**Tuning the volume per atom of Sr2MnO4 (I4/mmm) by strain along [110] under uniaxial stress**

The aim is to find the strain along [110] under uniaxial stress that brings the volume per atom of Sr2MnO4 (I4/mmm) to 12.676 Å³, to within 0.010 Å³. Calculations use PBEsol in VASP. Only the settings -2, -1, 0, +1 and +2 % are available for runs.

Starting at 0 %, the calculation yields 12.544 Å³. Next comes +1 %, chosen because stretching a crystal usually gives it more volume and the value so far is too low. This run gives 12.613 Å³. From a straight line through the two latest results, the target should lie near +1.9 %. The closest setting, +2 %, gives 12.683 Å³. Since this falls within the tolerance, no further run is needed.

Each of the runs just described is listed below, in the order in which it was made.

| strain (%) | volume per atom (Å³) |
|---|---|
| 0 | 12.544 |
| 1 | 12.613 |
| 2 | 12.683 |